**Screening crystals that contain tungsten by formation energy: a guide for beginners**

This search asks which of 10 crystals that contain tungsten reaches a formation energy of -0.89 eV/atom, with a tolerance of 0.02 eV/atom. The calculations use SevenNet-l3i5+D3(BJ) in SevenNet and treat the candidates one by one. Earlier calculations have already provided the volume per atom for every candidate, as shown in the table below.

```
candidate     structure  volume per atom (Å³)
W3MoSe2S6            Cm                  17.8
WMo3Te2Se4S2         Pm                  20.4
WMoS4             P-6m2                  17.5
WMo2Se3S3            Cm                  18.2
WTeSe             P-6m2                  22.1
WSeS                 Pm                  18.6
WSnS4             P-6m2                  19.4
WMo3Te2SeS5          Pm                  19.2
WMo3Te2Se6           Pm                  21.1
WS2                 R3m                  17.3
```

Earlier results for crystals that contain tungsten show that those with a larger volume per atom mostly have a higher formation energy as well, and we can use this to guide our choice.

We begin with WMo3Te2Se6, whose formation energy comes out as -0.54 eV/atom.

To bring the value down toward the target, we pick a crystal with a smaller volume per atom, namely WMo2Se3S3 with 18.2 Å³. It yields -0.82 eV/atom.

A linear estimate from the last two results gives a volume per atom of about 17.5 Å³. The closest remaining candidate is WMoS4, at 17.5 Å³. The result is -0.99 eV/atom.

From a linear estimate based on the last two results, the target lies at a volume per atom of about 17.9 Å³. Among those left, W3MoSe2S6 is nearest (17.8 Å³) and gives -0.88 eV/atom.

With this result we have found the crystal we were after, and no further calculations are needed. In total, the search for -0.89 eV/atom took four runs.